Among 14 bismuth-doped crystals we look for a crystal whose change in volume per atom is 4.8 % to within 0.2 %. Each candidate is calculated separately with PBE, using the unnamed code. The table below gives the distance to the site's neighbours of every candidate, taken from earlier calculations.

| candidate | crystal structure | defect | mean distance to neighbours (Å) |
|---|---|---|---|
| HfSiN2O | P2_1 | Bi-doped, cell of 30 atoms | 2.2021 |
| SrSnB2O6 | R-3 | Bi-doped, cell of 40 atoms | 2.2578 |
| Sn3Te2S | P-3m1 | Bi-doped, cell of 24 atoms | 3.1975 |
| Ta3CN2 | Amm2 | Bi-doped, cell of 36 atoms | 2.4102 |
| PbTiO3 | I4/m | Bi-doped, cell of 40 atoms | 2.3302 |
| MnCdTe2 | Cmmm | Bi-doped, cell of 32 atoms | 3.0330 |
| SnTe | rock salt | Bi-doped, cell of 32 atoms | 3.2216 |
| ZrCo6Ge6 | P6/mmm | Bi-doped, cell of 39 atoms | 2.5775 |
| Hf2TiVN4 | P2/m | Bi-doped, cell of 32 atoms | 2.3667 |
| Cd5Hg2Te6Se | Imm2 | Bi-doped, cell of 28 atoms | 2.8898 |
| Si4GeSnC2 | Pm | Bi-doped, cell of 32 atoms | 2.4443 |
| Ta2SiGe | Imm2 | Bi-doped, cell of 32 atoms | 2.9908 |
| TiMn2SnO6 | R3 | Bi-doped, cell of 40 atoms | 2.3394 |
| SiGe3Sn2 | P3m1 | Bi-doped, cell of 36 atoms | 2.8190 |

For bismuth-doped crystals, earlier results suggest that a larger distance to the site's neighbours usually comes with a smaller change in volume per atom, so the choice follows that trend. The first candidate is Bi-doped MnCdTe2. Its change in volume per atom comes out as 0.3 %. This is too low, so a crystal with a smaller distance to the site's neighbours is taken next: Bi-doped HfSiN2O, with 2.2021 Å. It gives 4.9 %. Since this value is within the tolerance of the target, the crystal is the one sought, found after two runs.